# Which of the crystals that contain lutetium has the band gap we want

Out of 11 crystals that contain lutetium, we look for one with a band gap of 2.65 eV, within 0.20 eV, and compute the band gap one candidate at a time with rSCAN in VASP. The structures we start from come out of an earlier relaxation with PBEsol, not with the method used here.

The mean atomic mass is known for each crystal, and we list it below:

| candidate | structure | mean atomic mass (u) |
|---|---|---|
| LuGa3O6 | Cm | 48.0 |
| LuRu | CsCl type | 138.0 |
| LuTiRu2 | Heusler | 106.2 |
| Lu2Ti2O7 | Fd-3m | 50.7 |
| LuCl3 | P6_3/m | 70.3 |
| LuVO4 | I4_1/a | 48.3 |
| Lu2Si2O7 | Fd-3m | 47.1 |
| LuSbP | C2 | 109.2 |
| LuV2BiO8 | I-4 | 51.2 |
| Lu2Zr2O7 | Fd-3m | 58.6 |
| LuGaO3 | P6_3/mmc | 58.5 |

If we look at earlier results for crystals that contain lutetium, a higher mean atomic mass mostly comes with a smaller band gap. We choose the next candidate with that in mind. First up is LuSbP. It comes out at 0.00 eV. That lands too low. We choose Lu2Zr2O7, which has a lower mean atomic mass of 58.6 u, and get 2.75 eV. So this is the crystal we are looking for, and we stop after two runs.